# Screening of crystals that contain scandium by minimum direct gap

This section looks for a minimum direct gap of 2.7 eV, to within 0.1 eV, among 11 crystals that contain scandium. The minimum direct gap of each candidate is computed separately with r2SCAN in the unnamed code.

The following table gives each candidate with its mean nearest-neighbour distance, taken from earlier calculations.

| candidate | structure | mean nearest-neighbour distance (Å) |
|---|---|---|
| YSc5In2N8 | R3m | 2.2792 |
| Sc3InN4 | P4/mmm | 2.2378 |
| ScSbO4 | I-4 | 1.8760 |
| YSc3Al2N6 | C2 | 2.1268 |
| ScAl2InCd2O8 | Pm | 1.9818 |
| ScGaO3 | P6_3/mmc | 1.9668 |
| YScCO | P6_3mc | 2.1654 |
| ScAlO3 | P6_3/mmc | 1.9131 |
| YSc3InN5 | Imm2 | 2.2697 |
| Sc3In2N5 | R-3m | 2.2652 |
| ScCN | C2/m | 1.6289 |

For crystals that contain scandium, earlier results indicate that the minimum direct gap is mostly smaller where the mean nearest-neighbour distance is larger. The choice of candidates follows this.

The first candidate is YSc5In2N8, with a minimum direct gap of 1.7 eV.

This is too low, so a crystal with a smaller mean nearest-neighbour distance is next: YSc3Al2N6, with a mean nearest-neighbour distance of 2.1268 Å. It gives 1.8 eV.

The result falls short of the target. The next candidate therefore has a smaller mean nearest-neighbour distance: ScAl2InCd2O8 (1.9818 Å), which gives 2.2 eV.

A straight line through the last two results puts the target at a mean nearest-neighbour distance of about 1.8006 Å. Of the remaining candidates, ScSbO4 comes nearest (1.8760 Å) and gives 4.4 eV.

From a straight line through the two latest results, the target corresponds to a mean nearest-neighbour distance of roughly 1.9578 Å. Among the remaining crystals, ScGaO3 (1.9668 Å) is closest. Its result is 3.7 eV.

The search produced no match. Its rule and the results obtained narrow the required mean nearest-neighbour distance to between 1.9668 Å and 1.9818 Å, and no candidate still untested lies in that range. Of the crystals computed, ScAl2InCd2O8 gave the closest value, 2.2 eV.